Using Quantum ESPRESSO 7.5 with PBEsol, we search for the biaxial strain in the (100) plane at which the mean nearest-neighbour distance of Ca2GeO4 (I4/mmm) equals 1.9831 Å, allowing 0.0020 Å. Runs can be performed at -0.75, 0, +0.75 and +1.5 %, but not at any intermediate setting.

We start at 0 %, which gives 1.9801 Å.

Because stretching a crystal usually moves its atoms apart, a value that is too low points toward +0.75 %. That run gives 1.9880 Å. The search ends without a match. Results for 0 % and +0.75 %, two adjacent settings, enclose 1.9831 Å but both miss the tolerance. We report 0 %, at 1.9801 Å, as the closest, and estimate from a straight line that the target would be reached at about +0.28 %.